### Search of crystals that contain gallium for a set value of minimum direct gap

A minimum direct gap of 2.02 eV, to within 0.20 eV, is sought among 11 crystals that contain gallium. Each candidate in turn is calculated with PBE in GPAW. Before these calculations, the crystal structures were relaxed with LDA. The table below gives the known mean atomic mass of each candidate.

| candidate | structure | mean atomic mass (u) |
|---|---|---|
| GaPO4 | P3_121 | 27 |
| TaGaO4 | P1 | 52 |
| Lu2AlGaO6 | P-6m2 | 54 |
| Sc2AlGaO6 | P-6m2 | 28 |
| AlGaO3 | C2/m | 29 |
| ScGaIn4N6 | P3m1 | 55 |
| Ga2In4As3P3 | Cm | 76 |
| ScGa2PO7 | Cm | 30 |
| Ga3AsP2 | P3m1 | 58 |
| YScGaN3 | P3m1 | 41 |
| Sc2GaInO6 | P-3m1 | 37 |

Previous work on crystals that contain gallium shows that a higher mean atomic mass usually goes with a smaller minimum direct gap. Within crystals that contain gallium, this serves as a guide when choosing which candidate to calculate.

The search starts with AlGaO3, which gives 3.56 eV. The value is too high. A crystal with a higher mean atomic mass is taken next, YScGaN3 (41 u), and gives 1.77 eV. Joining the last two results by a straight line gives a mean atomic mass of about 39 u for the target. Sc2GaInO6, with 37 u, is the closest of those remaining and gives 2.37 eV. Summary of the unsuccessful search: according to the rule used and the results to date, the required mean atomic mass lies between 37 u and 41 u. No candidate left untried falls in that range. Closest value: 1.77 eV, obtained for YScGaN3.